Among 10 crystals of space group P3m1, I am looking for one with a Debye temperature of 139.32 K, within 10.00 K. I calculate the Debye temperature one candidate at a time with r2SCAN+D3(BJ) in GPAW. The following table lists the known mean atomic mass for each candidate.

```
candidate   mean atomic mass (u)
AlGaInSb3                  96.13
Zn4TeS3                    60.66
AlGaInP3                   50.74
AlGaInAs3                  72.72
ZnCdTe2                   108.25
ZnHg2Te2S                 125.64
Mg3HgSe2S2                 61.95
ZnCd2Te2S                  96.24
Al3BAs2P2                  37.94
HgCdTe2                   142.05
```

Earlier results for crystals of space group P3m1 indicate that the Debye temperature tends to be lower when the mean atomic mass is higher, so I chose candidates with this in mind.

First I calculated Mg3HgSe2S2, and the Debye temperature is 232.23 K.

The value is above the target. I therefore chose AlGaInSb3, with its higher mean atomic mass of 96.13 u, and got 246.28 K.

For AlGaInSb3 the value moved the wrong way, contrary to what the rule of thumb suggests. So the mean atomic mass does not decide everything, and I carry on. Since the result is too high, I moved to ZnHg2Te2S, whose mean atomic mass is higher at 125.64 u. The result is 143.38 K.

This crystal meets the target of 139.32 K, and I stopped the search here.